## Finding a target density of states near the Fermi level among films that contain tantalum

Among 16 films that contain tantalum, which one has a density of states near the Fermi level of 0.67 states/eV per atom to within 0.02 states/eV per atom? We calculate the density of states near the Fermi level with PBEsol in VASP, taking one candidate at a time. Earlier calculations provide the mean nearest-neighbour distance of every candidate. These values are collected in the following table.

```
candidate           crystal structure                    film  mean nearest-neighbour distance (Å)
Ti2Ta2Nb2C3(001)                 C2/m                  14.5 Å                                2.121
HfTaC2(110)                    P4/mmm                   9.0 Å                                2.184
Ta2FeNiB4(001)                      –  8 Å, Fe at the surface                                1.987
TaC(11-20)                    WC type                   9.1 Å                                2.161
TiTaSi4(001)                     P2/c                   6.2 Å                                2.454
TaMoC2(11-20)                   P-6m2                   7.4 Å                                2.101
TiTaMo2(010)                     Imm2                   6.7 Å                                2.647
TiTa2C3(001)                   I4/mmm                  13.2 Å                                2.128
Ta3Mo3As2N4(10-10)                  –  8 Å, As at the surface                                2.211
Ta5NbN6(10-10)                  P-62m                  13.5 Å                                2.043
TaWSi2Ge2(010)                   Amm2                   7.0 Å                                2.576
Ta3NbN4(100)                     Imm2                   7.3 Å                                2.131
HfTaB2(110)                    P4/mmm                   4.7 Å                                2.276
Ta2NbC3(001)                     Cmcm                   8.9 Å                                2.126
TaMoSi2GeC(100)                     –   8 Å, C at the surface                                2.238
TaCu(10-10)                      R-3m                   4.8 Å                                2.568
```

The search is guided by a trend seen in earlier results for films that contain tantalum, namely that those with a larger mean nearest-neighbour distance mostly also have a higher density of states near the Fermi level.

The first candidate is HfTaC2(110). Its density of states near the Fermi level is 0.21 states/eV per atom. We are below the target, so a crystal with a larger mean nearest-neighbour distance comes next. For TaWSi2Ge2(010), with 2.576 Å, the value is 0.68 states/eV per atom. Since the result falls within the tolerance, the search ends with this crystal.